Sought is the one among 10 crystals of four elements whose elastic constant C11 equals 221.19 GPa within 10.00 GPa. Each candidate is calculated in turn with PET-OMat-S using UPET.

For each candidate, earlier calculations provide the mean nearest-neighbour distance:

| candidate | structure | mean nearest-neighbour distance (Å) |
|---|---|---|
| MnFe3Ni2Pd2 | P4mm | 2.5717 |
| Mn2NiAuSb2 | R3m | 2.5915 |
| TiNbAl3Ni3 | R3m | 2.5025 |
| Si3GePbC5 | R3m | 1.9311 |
| CdSn2Te2Se | P3m1 | 2.9964 |
| Ti2Fe4SnC | P4/mmm | 2.4464 |
| Ca2NiMoO6 | Fm-3m | 2.0883 |
| V3Ga2WC2 | P3m1 | 2.2057 |
| MnCrTl2Cl6 | P4/mmm | 2.6970 |
| CeFeCoGe2 | I-4m2 | 2.5075 |

In earlier results for crystals of four elements, those with a larger mean nearest-neighbour distance were mostly the ones with a lower elastic constant C11. This is used to pick the next candidate.

1. The search begins with V3Ga2WC2, which gives 311.42 GPa.
2. Too high. Moving to a larger mean nearest-neighbour distance, the next choice is TiNbAl3Ni3 (2.5025 Å), which yields 219.23 GPa.

This is the crystal that was looked for, and the search ends here.